## Search for a mean nearest-neighbour distance target among crystals of three elements

Among 13 crystals of three elements, a crystal is sought whose mean nearest-neighbour distance is 2.82 Å ± 0.03 Å. Candidates are calculated one by one with MACE-MPA-0 in MACE 0.3.16.

The mean atomic mass of each candidate is already known and is listed below.

```
candidate  structure  mean atomic mass (u)
CdSnO2          I4mm                  65.8
ZrNbN           P3m1                  66.0
VCo3N         P4/mmm                  48.3
Al4GaSb5        Imm2                  78.6
NaAuCl2         P3m1                  72.7
SrBi2O6        P-31m                  66.8
NiAu2Sn      Heusler                 142.8
TiSi5N8          I-4                  21.5
InPt5P        P4/mmm                 160.2
TiSiO4       P-42_1m                  23.3
Ta3RhO8         P2/m                  64.5
MgCoO2          Ama2                  28.8
Ga12CoIr3       Amm2                  92.0
```

Among crystals of three elements, a higher mean atomic mass has in earlier results mostly gone with a larger mean nearest-neighbour distance. The choice of candidates follows this rule.

1. NaAuCl2 is calculated first. Its mean nearest-neighbour distance is 2.59 Å.
2. Since the value lies below the target, Ga12CoIr3 is chosen for its higher mean atomic mass of 92.0 u. It yields 2.42 Å.
3. The result for Ga12CoIr3 does not follow the rule of thumb and moves away from the target. The mean atomic mass alone does not govern the outcome. The search continues. Since the value lies below the target, NiAu2Sn is chosen for its higher mean atomic mass of 142.8 u. It yields 2.82 Å.

This crystal is the one sought, and the search ends after three runs.